Among 11 crystals that contain cobalt, I looked for one with a mean nearest-neighbour distance of 2.4488 Å within 0.0070 Å, calculating the mean nearest-neighbour distance with PET-OMat-S in UPET 0.3.1 for one candidate at a time.

The candidates and their known mean atomic masses are shown in the table below.

| candidate | structure | mean atomic mass (u) |
|---|---|---|
| Fe2Co3Ni2Pd | Pmm2 | 64 |
| Fe2Co2NiPt3 | I4mm | 109 |
| Co3Pd2 | P-3m1 | 78 |
| Al2CoNi | Pmm2 | 43 |
| Al3CoAgPt | P4mm | 74 |
| CrCoIrPb | F-43m | 128 |
| Ti3Co7Mo3 | R3m | 65 |
| Al2CoNi | Pmc2_1 | 43 |
| GaCoAgSb | Pmn2_1 | 90 |
| CoWAs | P4/nmm | 106 |
| Mn2Fe2Co | I4mm | 56 |

Within crystals that contain cobalt, earlier calculations show that the mean nearest-neighbour distance mostly rises together with the mean atomic mass, such that a higher mean atomic mass means a larger mean nearest-neighbour distance. The search followed this trend. I began with CrCoIrPb and found a mean nearest-neighbour distance of 2.7298 Å. With the result too high, I selected Al2CoNi (Pmm2), which has a lower mean atomic mass of 43 u. It yielded 2.4531 Å. This crystal is therefore the one I was looking for.